The aim here is to find the biaxial strain in the (001) plane for which HfGe2SnO8 (Cmm2) has a static permittivity of 20.86, to within 0.10. Calculations were carried out with VASP 6.6.1 at the PBEsol level. Runs are available at 0, +0.75, +1.5 and +2.25 % and at no other settings.

The initial setting of 0 % results in 18.20.
Since the first run was made at an extreme setting and the value obtained was too low, the remaining settings all lie on one side. Of these, +1.5 % is the next, and it gives 19.31.
The change is in the correct direction but too small. A run at +2.25 %, further along, gives 20.80.
This lies within the tolerance, and the search ends here.

The runs discussed in this section are tabulated below in order of execution.

```
strain (%)  static relative permittivity
0                                  18.20
1.5                                19.31
2.25                               20.80
```